### Finding the biaxial strain in the (0001) plane that gives Ga2InN3 (P6_3mc) a chosen density

In this search, the setting that changes is the biaxial strain in the (0001) plane, and the goal is a density of 6.58 g/cm³ for Ga2InN3 (P6_3mc), within 0.01 g/cm³. All runs use PET-MAD-S 1.6 in UPET. It helps to keep in mind that the calculations cover just -1.5, -1, -0.5 and 0 %, and nothing beyond these settings.

At 0 %, the starting point, the result is 6.44 g/cm³.
The value so far is too low. Since stretching a crystal usually lowers its density, the next setting to try is -1 %, on the side this points to. It gives 6.53 g/cm³.
Following a straight line through the latest two runs leads to roughly -1.56 %. At -1.5 %, the closest setting, the value is 6.58 g/cm³.
This result is within the tolerance, which brings the search to an end.